We ask at which biaxial strain in the (0001) plane the volume per atom of TiNb3Al4Ru8 (R-3m) reaches 14.884 Å³, within 0.030 Å³, and answer this with calculations using PET-OMat-S in UPET. Only the settings -1.2, 0, +1.2 and +2.4 % enter the calculations, so the answer must come from among them.

Starting at +2.4 %, we find 15.122 Å³.

The search now has a value that is too high. Because stretching a crystal usually gives it more volume, it turns to +1.2 %, and this run produces 14.902 Å³. This is within the tolerance of the target value, so the search ends.